Calculations with PBEsol (unnamed code) were run on one candidate after the other to find which of 8 crystals that contain beryllium has a band gap of 0.759 eV, with a tolerance of 0.050 eV.

Earlier calculations provide the formation energy of each candidate, as given in the table below.

```
candidate          formation energy (eV/atom)
BeCu3Te4 (P-43m)                       -0.060
BeCu2SiSeS3 (Cm)                       -0.570
BeAgN (P2_1/c)                         -0.196
Na2Be2O3 (P2_1/c)                      -2.160
BeAg2SnSe4 (I-4)                       -0.344
Be2CdHgS4 (P3m1)                       -0.617
Be3Ga (P-6m2)                           0.342
BeHg2S3 (Imm2)                         -0.455
```

The choice of candidates was guided by earlier results for crystals that contain beryllium, in which those with a higher formation energy mostly show a smaller band gap.

The search opens with BeAg2SnSe4, whose band gap comes out at 0.364 eV. Since the value is below the target, the next choice is BeCu2SiSeS3, whose formation energy is lower at -0.570 eV/atom. The result is 1.166 eV. From a straight line through the two most recent results, the target corresponds to a formation energy of roughly -0.455 eV/atom. The nearest remaining candidate, BeHg2S3 (-0.455 eV/atom), gives 0.532 eV. No crystal meeting the criterion was found. Taken together, the computed results and the search rule place the required formation energy between -0.570 eV/atom and -0.455 eV/atom, and none of the candidates not yet computed lies in this window. The nearest value obtained was 0.532 eV, for BeHg2S3.